We search 13 crystals with the rock-salt structure for a Debye temperature of 319.4 K, allowing a deviation of 20.0 K. The calculations, one candidate at a time, use AM05 in VASP.

Below you find the mean atomic mass of each candidate, taken as known before the search starts.

```
candidate  mean atomic mass (u)
SrS                        59.8
HfC                        95.3
TaC                        96.5
TiC                        29.9
MgS                        28.2
SnS                        75.4
NbC                        52.5
TiAs                       61.4
InN                        64.4
LaS                        85.5
TiP                        39.4
ZrN                        52.6
LaO                        77.5
```

We can guide the search with a trend seen in earlier results for crystals with the rock-salt structure: where the mean atomic mass is higher, the Debye temperature is mostly lower.

We start with LaO, whose Debye temperature comes out as 389.9 K. Because the value is above the target, we look for a higher mean atomic mass and take LaS (85.5 u). Its result is 312.4 K. With this result the search is over, because this crystal is the one being sought.